Picking a crystal with a set longitudinal speed of sound from crystals that contain niobium

Which of these 14 crystals that contain niobium has a longitudinal speed of sound of 5.329 km/s, give or take 0.100 km/s? One candidate at a time, r2SCAN calculations in the unnamed plane-wave code answer that. The mean atomic mass is already known for every candidate, as listed below.

| candidate | structure | mean atomic mass (u) |
|---|---|---|
| HfNb2VN4 | P-6m2 | 58.91 |
| TaNbMo2 | Cmmm | 116.44 |
| NbAl6W | Cmmm | 54.83 |
| NbIr3 | Cu3Au type | 167.39 |
| NbMo | P4/nmm | 94.43 |
| TiNbRuMo | F-43m | 84.45 |
| HfTaNb2C4 | I-4m2 | 74.16 |
| TiNbMoC2 | R3m | 52.15 |
| LiTaNbAgO6 | R3 | 48.47 |
| TiNbCN | P3m1 | 41.70 |
| NbW3 | P4/mmm | 161.11 |
| Ta4NbP5 | P-6m2 | 97.16 |
| NbAl3 | I4/mmm | 43.46 |
| HfNb3N4 | P-6m2 | 64.15 |

Earlier results for crystals that contain niobium show that those with a higher mean atomic mass mostly have a lower longitudinal speed of sound, which helps guide the choice.

I began with NbMo and got a longitudinal speed of sound of 5.911 km/s. Too high. Moving to a higher mean atomic mass, the next candidate is TaNbMo2 at 116.44 u, giving 5.291 km/s. With that, the search is over, since this crystal meets the target within tolerance.